Selection of a crystal by net spin moment per atom from films with (010) faces

Calculations with PBEsol in GPAW are made for one candidate at a time, to find which of 10 films with (010) faces has a net spin moment per atom of 0.77 μB within 0.04 μB.

Earlier calculations give the following values of the density of states near the Fermi level for the candidates.

| candidate | crystal structure | film | DOS within 0.2 eV of the Fermi level (states/eV per atom) |
|---|---|---|---|
| CoNiCu(010) | Imm2 | 5.3 Å | 1.3 |
| NbMn(010) | – | 11 Å, Mn at the surface | 1.1 |
| NbWMo3C5(010) | – | 14 Å, Nb at the surface | 0.4 |
| FeNiB(010) | Ima2 | 10.0 Å | 0.8 |
| TiTaAl3Co(010) | Amm2 | 7.5 Å | 0.8 |
| FeNiB2(010) | P2_1/m | 7.5 Å | 0.5 |
| Mn2AsP(010) | Pmc2_1 | 5.9 Å | 0.8 |
| NbMnP(010) | Pnma | 5.4 Å | 1.0 |
| Y2Mn2AlSb(010) | Amm2 | 5.9 Å | 1.0 |
| InCoAuBi(010) | Pmn2_1 | 14.2 Å | 0.8 |

Among films with (010) faces, a larger net spin moment per atom is mostly seen where the density of states near the Fermi level is higher, according to earlier results. This guides the selection.

For NbMnP(010), taken first, the net spin moment per atom is found to be 0.61 μB. Too low a value is obtained, so the search moves to a higher density of states near the Fermi level. For NbMn(010), with 1.1 states/eV per atom, the result is 0.36 μB. For NbMn(010), the value departs from the target against expectation. Evidently more than the density of states near the Fermi level matters, and further candidates are calculated. As the value is too low, CoNiCu(010) is calculated next, its density of states near the Fermi level being higher at 1.3 states/eV per atom. The result is 0.79 μB. The target value of 0.77 μB is reached with this crystal, after three runs in total.